This search covers 11 crystals that contain nitrogen. The aim is a band gap of 2.76 eV, with a tolerance of 0.07 eV, and the band gap is computed with HSE06@PBE in GPAW 26.7.0 for one candidate at a time. We did not relax the structures with the same method. They had been relaxed with PBE before these calculations. The mean atomic mass is already known for each candidate and is listed in the table below.

| candidate | structure | mean atomic mass (u) |
|---|---|---|
| ZnGeN2 | P2_1/c | 41.5 |
| Al5InN6 | Pm | 27.8 |
| Lu2Y2N3F3 | Pm | 62.7 |
| Si2Ge3SnN8 | P1 | 36.1 |
| Ga5InN6 | Cm | 45.6 |
| Ca3PN | Pm-3m | 33.0 |
| Si3GeSn2N8 | C2 | 36.2 |
| TaNb3N4O4 | Cm | 48.3 |
| Al5GaN6 | P31m | 24.1 |
| KSbN2O8 | R-3 | 26.4 |
| YAlN2 | Cm | 36.0 |

Among crystals that contain nitrogen, a higher mean atomic mass has mostly gone together with a smaller band gap in earlier results. That trend helps decide which candidate to try next. The search begins with KSbN2O8, with a band gap of 3.91 eV. The target lies lower, so we went to a crystal with a higher mean atomic mass: ZnGeN2, at 41.5 u, which gives 2.77 eV. This crystal is the one we were looking for, so the search stops here.